Using r2SCAN+rVV10 in the unnamed code, we search for the biaxial strain in the (0001) plane that gives GaIn3Se3S (P3m1) a minimum direct gap of 1.585 eV, within 0.060 eV. The choice is limited to -3, -1.5, 0, +1.5 and +3 %, because runs were possible only at these settings.

A first run at 0 % results in 0.901 eV.

Too low so far, and with only one run the direction is not known. A second run at −3 % gives 1.543 eV. This is within the tolerance, so the search ended after two runs.